Which biaxial strain in the (001) plane brings MgO (rock salt) to the target density?

This part looks for the biaxial strain in the (001) plane that gives MgO (rock salt) a density of 3.53 g/cm³, within 0.01 g/cm³. All runs use PBE in Quantum ESPRESSO 7.5. The settings we can compute are limited to -2.4, -1.6, -0.8 and 0 %.

Our first run is at 0 % and gives 3.49 g/cm³.

The value so far is too low. Since stretching a crystal usually lowers its density, the next setting to try is -0.8 %, which gave 3.52 g/cm³.

With that, the result is within the tolerance and the search is done.